Target: a density of 7.39 g/cm³ for W3MoS8 (R3m), within 0.01 g/cm³. The biaxial strain in the (0001) plane is varied. Runs use SevenNet-l3i5+D3(BJ) in SevenNet 0.13.0. Runs are available only at -2.25, -1.5, -0.75 and 0 %.

Starting at 0 % gives 7.23 g/cm³.

The value so far is too low. Since stretching a crystal usually lowers its density, the next setting is -1.5 %. It gives 7.39 g/cm³. This meets the target of 7.39 g/cm³. No further runs.